Out of 10 crystals that contain carbon, we want the one with a volume per atom of 8.8 Å³, within 0.5 Å³. Calculations use PBE in VASP 6.6.1 and treat one candidate at a time.

For each candidate we already have the mean atomic mass, which is shown here.

```
candidate   structure  mean atomic mass (u)
CrSbC3           P4mm                    42
PdC              Cmcm                    59
SnC2            P-3m1                    48
Nb4C            F-43m                    77
K3CO            Pm-3m                    29
CrCN            P-6m2                    26
TiC2             Fddd                    24
Os3C       Cu3Au type                   146
Os4C            Pm-3m                   155
Si5C19             P1                    15
```

For crystals that contain carbon, earlier results suggest a simple rule: a higher mean atomic mass usually means a larger volume per atom. We let this rule steer the search.

Starting with CrSbC3, we find a volume per atom of 11.9 Å³. The value exceeds the target, so Si5C19, with a lower mean atomic mass of 15 u, comes next and gives 7.7 Å³. Drawing a straight line through the last two results, we expect the target at a mean atomic mass of roughly 22 u. We take TiC2 (24 u) and obtain 8.9 Å³. So this is the crystal we were looking for.